Our question is which of 11 single layers has an electron affinity equal to 1.9 eV, within a tolerance of 0.1 eV. We answer it by calculating one candidate at a time, with SCAN in VASP. All structures had been relaxed beforehand, using r2SCAN. The following table gives the band gap for every candidate. These values were obtained in earlier calculations.

| candidate | band gap (eV) |
|---|---|
| Al3GaTe4 | 1.59 |
| GaTe | 1.15 |
| Zr3TiS8 | 1.13 |
| Pt3Te2Se2S2 | 0.93 |
| Al6Se5S | 2.28 |
| ZrHf2TiS8 | 1.14 |
| Pt3Te4S2 | 0.52 |
| SnPHO3 | 4.57 |
| Tl2O | 1.12 |
| CdBr2 | 3.89 |
| Zr2HfTiS8 | 1.14 |

For single layers, earlier results suggest a simple rule: where the band gap is larger, the electron affinity is mostly smaller. We let this rule guide the search.

1. A first calculation is made for Zr2HfTiS8. The result is 5.5 eV.
2. We are above the target, so we look for a larger band gap. The choice falls on SnPHO3, with 4.57 eV, which gives 1.9 eV.

Since the value lies within the tolerance, this is the crystal we set out to find. In total the search required two runs.